Worked solution: matching the mean nearest-neighbour distance of Ag (R-3m) by choice of pressure

I search for the pressure at which the mean nearest-neighbour distance of Ag (R-3m) comes to 2.920 Å, accepting a deviation of 0.003 Å. Each run is an optB88-vdW calculation in CP2K. Only the following settings can be computed: 0, 2, 4 and 8 GPa.

At 0 GPa I obtain 2.939 Å. So far the value is too high. From physics, pressure usually brings the atoms closer together. I therefore continue with 4 GPa, and the result is 2.901 Å. A straight line through the last two runs reaches the target at about 2.0 GPa. The nearest available setting is 2 GPa, which gives 2.919 Å. This is within the tolerance, so the search ends here after three runs.